Finding the biaxial strain in the (001) plane that gives NaCl (rock salt) the wanted static permittivity

The question here is at which biaxial strain in the (001) plane the static permittivity of NaCl (rock salt) reaches 6.94, within 0.07. We answer it with PBE calculations in Quantum ESPRESSO. Only a fixed set of settings is available for runs, namely -2.4, -1.2, 0, +1.2 and +2.4 %.

Our first run is at 0 %, with a result of 6.46. That falls short of the target. To see which way to go we need a second run, at -1.2 %, and it gives 6.22. The last two runs, joined by a straight line, point to about +2.4 %. So we take +2.4 %, the closest available setting, which gives 7.66. The target lies between the results at 0 % and +2.4 %, so we try +1.2 %, which lies between them. It gives 6.92. This is close enough to the target of 6.94, which ends the search after four runs. Interpolating between the runs, we would expect exactly 6.94 at about +1.23 %.